Task: find the pressure at which the lattice parameter a of TaNb3N4 (R-3m) reaches 3.0812 Å, within 0.0007 Å. Calculations use PBEsol in VASP. Runs are possible at 0, 1.5, 3 and 4.5 GPa only.

Run 1 at 0 GPa gives 3.0901 Å. It is known that pressure usually shortens the lattice parameters. The value is too high, so 3 GPa is the next setting. It gives 3.0810 Å. The target was 3.0812 Å. This result is within the tolerance, so the search stops. An exact 3.0812 Å would fall near 2.93 GPa, interpolated between runs.